**Lattice parameter c of MoB2 (P6_3/mmc) as a function of pressure**

We want to know the pressure at which MoB2 (P6_3/mmc) has a lattice parameter c of 13.8269 Å, to within 0.0090 Å. The runs below were done with PW91 in VASP. Calculations are available only at the following settings: 0, 4, 8 and 16 GPa.

We start at 0 GPa, which gives 14.0110 Å. Given that the value is too high and that pressure usually shortens the lattice parameters, the appropriate next setting is 4 GPa. It yields 13.9608 Å. A straight line through the two latest points meets the target at roughly 14.7 GPa, so the next run is at the nearest available setting, 16 GPa. It yields 13.8246 Å. That is close enough to the target of 13.8269 Å, and the search ends after three runs.

The runs described so far are summarised below, in the order in which they were made.

```
pressure (GPa),c (Å)
0,14.0110
4,13.9608
16,13.8246
```